Goal: find which of 12 crystals that contain zirconium comes to a formation energy of -1.1831 eV/atom, within 0.1000 eV/atom. I ran PBE in GPAW, one candidate after another.

The table below gives the mean nearest-neighbour distance of each candidate, taken from earlier calculations.

| candidate | structure | mean nearest-neighbour distance (Å) |
|---|---|---|
| ZrHfPb2O6 | R3m | 2.124 |
| SrZr2PbO6 | Amm2 | 2.135 |
| ZrAlNi | P-62m | 2.586 |
| Zr2TiS6 | P-3m1 | 2.527 |
| Zr2SeN | P4/mmm | 2.544 |
| Zr3Mn3Sn2 | P-6m2 | 2.984 |
| ZrHfTi2O8 | Cmm2 | 1.988 |
| ZrHf2TiO8 | Cmm2 | 2.037 |
| ZrHgSbN | P3m1 | 2.302 |
| Zr2HfNbS8 | C222 | 2.496 |
| Ce2ZrO6 | P-3m1 | 2.263 |
| BaZrAl4Si4 | P2/m | 2.589 |

For crystals that contain zirconium, earlier results point to a pattern: a larger mean nearest-neighbour distance usually comes with a higher formation energy. That is what I went by here.

For Zr2SeN, the first one I calculated, the formation energy is -0.8170 eV/atom. To bring the value down I chose Zr2HfNbS8, with a smaller mean nearest-neighbour distance (2.496 Å). It gives -1.2894 eV/atom. To bring the value up I chose Zr2TiS6, with a larger mean nearest-neighbour distance (2.527 Å). It gives -1.1770 eV/atom. This crystal fits the target within the tolerance, and I stopped the search after three runs.